**Tuning the volume per atom of Ag (hcp) by biaxial strain in the (10-10) plane**

For Ag (hcp), we need the biaxial strain in the (10-10) plane at which its volume per atom comes to 16.580 Å³ within 0.040 Å³. We find it with PBEsol runs in GPAW. Runs can only be done at -1.2, 0, +1.2 and +2.4 %.

We start at 0 % and obtain 16.695 Å³.
So far the result is too high. Given that stretching a crystal usually gives it more volume, −1.2 % is the natural next step, and it gives 16.517 Å³.
Neither −1.2 % nor 0 %, which are neighbours among the available settings, gives a result within the tolerance, although 16.580 Å³ lies between the two. Of these, −1.2 % is closer, with 16.517 Å³. A linear estimate places the target near −0.8 %.